### Biaxial strain in the (100) plane needed for a given mean nearest-neighbour distance of HfTi7N8 (P2/m)

For HfTi7N8 (P2/m), the biaxial strain in the (100) plane is adjusted until the mean nearest-neighbour distance comes to 2.085 Å, within 0.001 Å. The mean nearest-neighbour distance is calculated with LDA in SIESTA. Runs are available only at -1.5, -1, -0.5 and 0 %.

Run one is at 0 % and gives 2.092 Å. The last result was too high. The next setting was chosen on the side indicated by a known effect. That effect is that stretching a crystal usually moves its atoms apart. With -1 %, the value is 2.084 Å. The search finished after two runs. The last result is within the tolerance. The runs, interpolated, reach exactly 2.085 Å at about -0.875 %.